The pressure at which TiNbSiGe (Pmmm) reaches a chosen lattice parameter b

The lattice parameter b of TiNbSiGe (Pmmm) depends on the pressure, and the task is to find the setting at which it equals 3.757 Å within 0.002 Å. All calculations use optB88-vdW in CP2K 2026.2. Runs can be carried out only at 0, 2.5, 5 and 10 GPa, so the answer has to be found among these settings.

At 2.5 GPa, the first run gives a value of 3.790 Å. Pressure usually shortens the lattice parameters, as is known from physics. With the current value too high, this fixes the side on which the next setting lies, and 10 GPa was therefore run. Its result was 3.758 Å. The value now agrees with the target of 3.757 Å within the tolerance, and the search is complete after two runs.